**Finding a target ionisation energy among sheets that contain cobalt**

The goal here is to find, among 10 sheets that contain cobalt, one with an ionisation energy of 6.40 eV, within 0.05 eV. Candidates were calculated one after another with rev-vdW-DF2 in VASP.

Previous calculations already provide the mean nearest-neighbour distance for all candidates. They are collected in the table.

```
candidate,form,mean nearest-neighbour distance (Å)
CoAs2PCl2,single layer,2.2281
CoPS3,2 layers,2.1640
CoIrCl6,2 layers,2.2689
CdCoCl4,2 layers,2.4789
CrCoS2Br2,2 layers,2.3466
CoNiBr4,single layer,2.5361
CoBr2,"parallel, Br over Co",2.5669
CoCl2,2 layers,2.4151
CoSbS3,2 layers,2.3214
FeCoP2S6,single layer,2.1106
```

For sheets that contain cobalt, previous calculations suggest a simple rule: where the mean nearest-neighbour distance is larger, the ionisation energy is mostly higher. The next candidate is picked accordingly.

The search begins with FeCoP2S6, which gives 5.29 eV.

Too low, so we looked for a larger mean nearest-neighbour distance. The choice is CoCl2, whose mean nearest-neighbour distance is 2.4151 Å, and the result is 6.39 eV.

So this is the crystal we were after, and no further candidates need checking.